Which of these 8 crystals that contain ruthenium has a density of 15.4 g/cm³, give or take 0.3 g/cm³? One candidate at a time, PBEsol+D4 calculations in GPAW answer that. For all candidates, the mean atomic mass is known beforehand:

```
candidate	structure	mean atomic mass (u)
Ta3Ru	Fm-3m	160.98
TaRu	CsCl type	141.01
NbRu3	Cu3Au type	99.03
NbRu	Cmmm	96.99
NbRu	CsCl type	96.99
RuSi	CsCl type	64.58
TaRu	P4/mmm	141.01
AlRu	CsCl type	64.03
```

For crystals that contain ruthenium, earlier results suggest that a higher mean atomic mass usually comes with a higher density, so the choice follows that trend. Starting with NbRu (Cmmm), the result is 10.6 g/cm³. That is too low, so a crystal with a higher mean atomic mass comes next: Ta3Ru, whose mean atomic mass is 160.98 u. It gives 16.5 g/cm³. Too high. Moving to a lower mean atomic mass, the next candidate is TaRu (CsCl type) at 141.01 u, giving 15.2 g/cm³. Close enough: this is the crystal that was wanted.